Task: find the pressure that gave Fe2SiSn (P-6m2) a lattice parameter c of 7.5724 Å, to within 0.0090 Å. The calculations were done with CHGNet 0.3.0 in the chgnet package. Runs could be carried out only at 0, 3, 6 and 9 GPa, so the search was restricted to these settings.

Starting at 0 GPa, we found 7.6924 Å. The result so far was too high. Since pressure usually shortens the lattice parameters, the next run used 3 GPa, which gave 7.6227 Å. Treating the last two results as lying on a straight line gave an estimate of about 5.2 GPa, so the next run was made at 6 GPa, yielding 7.5677 Å. With the result inside the tolerance around the target of 7.5724 Å, the search finished after three runs.

The table below lists every run described above, in the order in which it was carried out.

| pressure (GPa) | c (Å) |
|---|---|
| 0 | 7.6924 |
| 3 | 7.6227 |
| 6 | 7.5677 |